**Ba2SnPbO6 (P4/mmm): adjusting pressure to reach a prescribed density**

At what pressure does Ba2SnPbO6 (P4/mmm) attain a density of 8.0 g/cm³, to within 0.1 g/cm³? Calculations with PBE+D3 in VASP are used to answer this. Within this study, a crystal can be evaluated at 0, 2.5, 5 and 10 GPa only.

The search begins at 0 GPa, where the result is 7.5 g/cm³. So far the value is too low. It is known that pressure raises the density. The search therefore moves to 5 GPa, and the result is 7.8 g/cm³. A straight line through the last two results reaches the target at about 8.3 GPa. The nearest available setting, 10 GPa, gives 8.0 g/cm³. The target of 8.0 g/cm³ is thereby met within the tolerance, and the search stops here.

The runs described above are listed below in the order in which they were carried out.

```
pressure (GPa)  density (g/cm³)
0                           7.5
5                           7.8
10                          8.0
```